**Looking through crystals of space group R-3m that contain sulfur for a target formation energy**

The goal here is to find, among 12 crystals of space group R-3m that contain sulfur, a crystal with a formation energy of -0.368 eV/atom, within 0.030 eV/atom. Each candidate is calculated separately with PBE in GPAW.

For every candidate, the mean atomic mass is already known. It is given in the following table.

```
candidate  mean atomic mass (u)
TiSn3S8                   55.04
ZrSn3S8                   58.65
Fe3Ru3S8                  51.94
Hg2TeS                   140.21
NaCrS2                    34.78
KBiS2                     78.05
Cd2TeS                    96.12
Al2Tl2SO3                 67.85
BaAu4S6                  101.60
HfSn3S8                   65.92
Sn2SeS                    87.11
Pb2SeS                   131.36
```

The choice of candidate is guided by earlier results for crystals of space group R-3m that contain sulfur, in which a higher mean atomic mass mostly came with a higher formation energy. For NaCrS2, the first candidate, the calculated formation energy is -0.969 eV/atom. The value falls short of the target, so we go to a higher mean atomic mass. For KBiS2 (mean atomic mass 78.05 u), the result is -0.812 eV/atom. Since the result is below the target, we look for a higher mean atomic mass. BaAu4S6, at 101.60 u, gives -0.296 eV/atom. The linear estimate from the last two results is a mean atomic mass of about 98.31 u. The closest remaining candidate is Cd2TeS, with 96.12 u, and it yields -0.352 eV/atom. Since this is close enough to -0.368 eV/atom, we have found the crystal and stop here after four runs.